**Screening crystals that contain tin for a chosen mean nearest-neighbour distance**

Out of 12 crystals that contain tin, which one has a mean nearest-neighbour distance of 2.23 Å within 0.03 Å? Candidates are calculated one at a time with LAK in VASP 6.6.1 to answer this.

For all candidates the mean atomic mass is known in advance, as shown in the following table.

| candidate | mean atomic mass (u) |
|---|---|
| Sr2FeSnO6 (Fm-3m) | 44.58 |
| SiGe2Sn (R3m) | 73.01 |
| SiGe2Sn3 (Cm) | 88.25 |
| Sr2TiSnO6 (Fm-3m) | 43.78 |
| Si3SnC4 (P-43m) | 31.38 |
| Ba2TaSnO6 (P4/mmm) | 67.03 |
| SrSnO3 (cubic perovskite) | 50.87 |
| K2GeSnO4 (C2) | 41.69 |
| SiSn (Pmma) | 73.40 |
| BaSnB2O6 (R-3) | 37.37 |
| GeSnO4 (F-43m) | 42.56 |
| HfSnO4 (Pnc2) | 60.20 |

For crystals that contain tin, earlier results show that the mean nearest-neighbour distance is mostly larger where the mean atomic mass is higher, so the search follows that trend.

The first candidate is SiSn, and its mean nearest-neighbour distance comes out at 2.55 Å.

The result is too high, so a crystal whose mean atomic mass is lower comes next. That is HfSnO4 (60.20 u), which gives 2.03 Å.

Following a linear estimate based on the last two results, a mean atomic mass near 65.28 u should hit the target. Among the candidates left, Ba2TaSnO6 (67.03 u) is nearest and gives 2.23 Å.

This is the crystal we were looking for, so the search stops here.